Goal: a band gap of 1.00 eV (tolerance 0.08 eV) among 8 crystals of three elements. Method: LDA in GPAW, one candidate per run. The crystal structures were relaxed beforehand with r2SCAN.

Known mean atomic mass of the candidates:

```
candidate        mean atomic mass (u)
GeSnO4 (P321)                    42.6
NbPdSe (P2_13)                   92.8
ZnCd2Te3 (Imm2)                 112.2
Lu2BiN (P4/nmm)                 143.2
Li3SbS3 (R-3)                    34.1
Al3InAs4 (Pm)                    61.9
MgSiAs2 (I-42d)                  50.6
YAlP2 (P3m1)                     44.5
```

Earlier results for crystals of three elements show that those with a higher mean atomic mass mostly have a smaller band gap. I use this to guide the choice.

I started with MgSiAs2 and obtained 1.19 eV. To bring the value down, I picked Al3InAs4, with a higher mean atomic mass (61.9 u), and got 1.01 eV. That matches the target of 1.00 eV within the tolerance, so this is the crystal I was after.